Using GPAW with PBE+D3(BJ), we search for the share of Se replaced by S at which the formation energy of GeSe2 (Ibam) comes to -0.24 eV/atom within 0.01 eV/atom. The calculations are limited to a fixed set of settings, namely 0, 25, 75 and 100 %.

Our first run is at 75 % and gives -0.34 eV/atom.
That falls short of the target, but with one point we cannot say which way to move. A run at 25 % gives -0.24 eV/atom.
At 25 % the result of -0.24 eV/atom is close enough to -0.24 eV/atom, so we stop here after two runs.